## Which biaxial strain in the (111) plane gives Ni2AgSn (Heusler) the volume per atom we want

What biaxial strain in the (111) plane puts the volume per atom of Ni2AgSn (Heusler) at 15.18 Å³? Within 0.02 Å³ is good enough. We try settings one by one with PET-OMat-S in UPET 0.3.1. The choices are 0, +0.8, +1.6 and +2.4 %. Those are the only settings we can run.

Let's begin at 0 %. We get 14.71 Å³. The last value was too low. We know stretching a crystal usually gives it more volume. That tells us the side to search. +1.6 % is next, and it gives 15.02 Å³.

Draw a straight line through the last two runs. It hits the target at about +2.43 %. The nearest setting we can use is +2.4 %. There we get 15.19 Å³. This one is within the tolerance. So we are finished. It took three runs.